For Zr4GeO10 (I4/mmm), the pressure giving a change in volume per atom of -2.14 % within 0.30 % is sought by calculation (r2SCAN+rVV10, VASP). The calculations can be done at 4, 8, 12 and 16 GPa and at no other settings.

Run 1, at 16 GPa, gives -5.47 %. The starting setting was the end of the available range, and its value was too low. The search can move in one direction only. Next: 12 GPa, giving -4.25 %. Straight-line estimate: 5.1 GPa. Next run at the nearest available setting, 4 GPa. Result -1.52 %. Target bracketed by 4 GPa and 12 GPa. Run at 8 GPa gives -2.93 %. The target -2.14 % falls between the results of the neighbouring settings 4 GPa and 8 GPa. Neither is within tolerance. Best available: 4 GPa, -1.52 %. By linear interpolation the target would be reached near 5.8 GPa.